Calculations with Quantum ESPRESSO 7.5 at the PBEsol+D3(BJ) level are applied to 12 crystals that contain magnesium, one at a time, to find a crystal whose minimum direct gap is 3.3 eV within 0.1 eV. The crystal structures used here had previously been relaxed with PBEsol.

The following table records the mean atomic mass, already known for every candidate.

```
candidate  structure  mean atomic mass (u)
Mg6TeSeS4       P3m1                 40.05
Mg6ZnS7         R-3m                 31.12
MgCdTe2         P3m1                 97.98
MgSiAs2       Pna2_1                 50.56
MgCdSn2O6         R3                 47.01
Mg3Te2Se        Imm2                 67.85
MgCdTeSe        P3m1                 85.82
MgZnCd2S4       P3m1                 55.34
MgGa4CdO8      F-43m                 38.83
Mg3ZnO4         C2/m                 25.29
CaMgC2O6         R-3                 18.44
MgSiSb2       Pna2_1                 73.98
```

Earlier results for crystals that contain magnesium point to a common trend: where the mean atomic mass is higher, the minimum direct gap is mostly smaller. This relation guided the choice of candidates. MgCdSn2O6 is taken as the first candidate and yields 1.8 eV. As the result falls short of the target, the search turns to a crystal with a lower mean atomic mass, namely Mg3ZnO4 (25.29 u), and obtains 3.7 eV. Joining the last two results by a straight line suggests a mean atomic mass near 29.86 u. The nearest remaining candidate is Mg6ZnS7, with 31.12 u, for which the result is 2.2 eV. In this case the search was unsuccessful. Its guiding rule and the data gathered indicate that the wanted crystal would have a mean atomic mass between 25.29 u and 31.12 u. Because no untested candidate lies within that interval, the search stopped at this point, with Mg3ZnO4's value of 3.7 eV as the nearest result.